## Finding the biaxial strain in the (001) plane that gives TaVO5 (C2/m) the wanted mean nearest-neighbour distance

Here's the question: at which biaxial strain in the (001) plane does the mean nearest-neighbour distance of TaVO5 (C2/m) reach 1.8224 Å, to within 0.0010 Å? We answer it with PET-OMat-S calculations in UPET 0.3.1. Before guessing, remember that the setting can only be -1, 0, +1 and +2 %, because those are the runs we are able to do.

The first run, at 0 %, gives 1.8045 Å. Here is the reasoning. The value is too low, and stretching a crystal usually moves its atoms apart. Following that, we pick +1 % and get 1.8129 Å.

A straight line through the last two runs hits the target at about +2.1 %. The nearest available setting is +2 %, and there we get 1.8218 Å. So we are within the tolerance of the target and can stop here.